Problem: among 13 crystals of space group P3m1, find one with an elastic constant C11 within 9 GPa of 76 GPa. Method: PBEsol, in VASP, calculating one candidate after another.

We start from known values. The mean nearest-neighbour distance of each candidate has been calculated before, and the table shows the results.

| candidate | mean nearest-neighbour distance (Å) |
|---|---|
| MgHg2Te2S | 2.6399 |
| ZnCdNiSn | 2.5152 |
| AlBSbP | 2.1550 |
| InAuSb2 | 2.6936 |
| AlGaBAs3 | 2.2646 |
| ZnHg2Se3 | 2.5544 |
| AlIn2P3 | 2.4495 |
| TiZnN2 | 1.9740 |
| AlBN2 | 1.6413 |
| ZnCd3Te2Se2 | 2.6397 |
| Al6AsP5 | 2.3740 |
| Al2GaPN2 | 1.9909 |
| NbVN2 | 1.8931 |

Since earlier results for crystals of space group P3m1 show the elastic constant C11 mostly falling as the mean nearest-neighbour distance rises, we choose candidates with this in mind.

We start with AlBSbP. The calculation gives 181 GPa. The result is above the target. The next candidate should have a larger mean nearest-neighbour distance, so we take AlIn2P3 (2.4495 Å) and obtain 127 GPa. We are above the target, so we move to ZnCd3Te2Se2, with a larger mean nearest-neighbour distance of 2.6397 Å. Its result is 71 GPa. We can stop here, since ZnCd3Te2Se2 gives 71 GPa, close enough to the target of 76 GPa.